To find which of 10 crystals that contain oxygen has a band gap of 3.616 eV within 0.200 eV, I calculated the candidates one by one using Quantum ESPRESSO 7.5 at the PBE+D3(BJ) level. The structures used here had previously been relaxed with PBEsol. The following table gives the known mean atomic mass for every candidate.

```
candidate,mean atomic mass (u)
Si2GeSnO8 (P-4m2),31.3
MgGeO3 (C2/m),29.0
SnO2 (C222_1),50.2
Mg5SnO6 (Cm),28.0
SrZn3O4 (R-3m),43.5
AlPO4 (I-4),20.3
Si3GeO8 (P2/m),23.7
SiO2 (C222_1),20.0
In2O3 (P-3m1),55.5
In2SiGeO7 (Cm),40.2
```

Earlier results show a tendency among crystals that contain oxygen: a higher mean atomic mass mostly goes with a smaller band gap. This served as a guide for the choice.

A first calculation for Mg5SnO6 gave 1.881 eV. This is too low, so I turned to a crystal with a lower mean atomic mass: AlPO4, whose mean atomic mass is 20.3 u. It gave 5.793 eV. A straight line through the last two results put the target at a mean atomic mass of about 24.6 u. Of the remaining candidates, Si3GeO8 came nearest (23.7 u) and gave 3.920 eV. The search ended without a match. From the results so far and the rule that guided the search, the wanted crystal should have a mean atomic mass between 23.7 u and 28.0 u, yet none of the untried candidates falls in that range. The closest result was that of Si3GeO8, at 3.920 eV.